Adjusting biaxial strain in the (100) plane to bring ZrTiSe4 (P2/m) to a target volume per atom

Target for ZrTiSe4 (P2/m): a volume per atom of 22.325 Å³, within 0.060 Å³. I vary the biaxial strain in the (100) plane and calculate each setting with PBE+D3(BJ) in VASP. Runs are possible at -1.2, 0, +1.2 and +2.4 % only, so I have to work with those points.

Run 1, at +2.4 %, gives 23.161 Å³. The value so far is too high. Since stretching a crystal usually gives it more volume, I moved to 0 %, which gives 22.349 Å³. The result matches the target of 22.325 Å³ closely enough, so I end the search.